Calculations with PBE+D3(BJ) in VASP are used to find the biaxial strain in the (0001) plane at which the mean nearest-neighbour distance of NbWTeS3 (P3m1) comes to 2.4806 Å, within 0.0010 Å. Calculations can be carried out only at the following settings: -1.6, -0.8, 0, +0.8 and +1.6 %.

A first run was made at +0.8 %, giving 2.4964 Å. With the value so far being too high, the search is moved towards −0.8 %, because stretching a crystal usually moves its atoms apart. This run gives 2.4857 Å. A straight line through the last two runs reaches the target at about −1.56 %. The nearest available setting, −1.6 %, was run next and gave 2.4808 Å. The value is accepted, since it falls within the tolerance of the target. The search ends after three runs.